Using optB88-vdW in CP2K, we searched for the strain along [111] under uniaxial stress that brings the minimum direct gap of CaRh2O4 (spinel) to 1.290 eV, with a tolerance of 0.006 eV. The structures used here were relaxed beforehand with PBE. Our runs are restricted to 0, +1.5, +3 and +4.5 %, which means any answer must come from among these points.

The first run, at 0 %, gave 1.362 eV. Since the first result was too high and had come from a setting at the edge of the range, every remaining candidate lay on a single side of it. The search moved to +3 %, and this run gave 1.287 eV. The result matches the target of 1.290 eV within the tolerance, and with two runs made the search was finished. Interpolating between the runs, we estimate that exactly 1.290 eV would be reached at about +2.88 %.